This run series determines the pressure at which the basal-plane Drude plasma energy of NbB2 (P6/mmm) reaches 8.45 eV, within 0.01 eV. Each run is a PBEsol calculation in the unnamed code. Runs are possible only at the following settings: 0, 2, 4 and 6 GPa.

The search starts at 0 GPa. The result is 8.36 eV. With 4 GPa, the second run gives 8.45 eV. It is chosen because the first run, made at the end of the range, gave a value that is too low. Only one side of the range was left to search. The result is close enough to the target. The search finishes after two runs.